A lattice parameter a of 6.427 Å, within 0.020 Å, is targeted for TiWS4 (Imma) by varying the pressure. All runs were made in CP2K with PBEsol. Only a fixed set of settings can be used for the runs, namely 0, 5, 10, 15 and 20 GPa.

Starting at 0 GPa, the result is 6.552 Å.
The value so far is too high. Since pressure usually shortens the lattice parameters, the next run uses 10 GPa, which gives 6.333 Å.
A straight line through the last two runs reaches the target at about 5.7 GPa. The nearest available setting is 5 GPa, which gives 6.428 Å.
That lies within the tolerance, and no further runs were needed.